This entry determines, by calculations with PET-MAD-S 1.6 in UPET, the share of Pd replaced by Pt that brings the density of Pd2SiGe (Pmn2_1) to 9.43 g/cm³ within 0.20 g/cm³. The settings open to calculation are restricted to 0, 25, 50, 75 and 100 %.

Starting at 75 %, one obtains 11.79 g/cm³. With the value too high and only one run available, the direction is unknown, and a second run at 50 % returns 10.68 g/cm³. A straight line through the last two runs reaches the target at about 22 %. The nearest available setting, 25 %, gives 9.54 g/cm³. This falls within the tolerance of the target, so the search ends.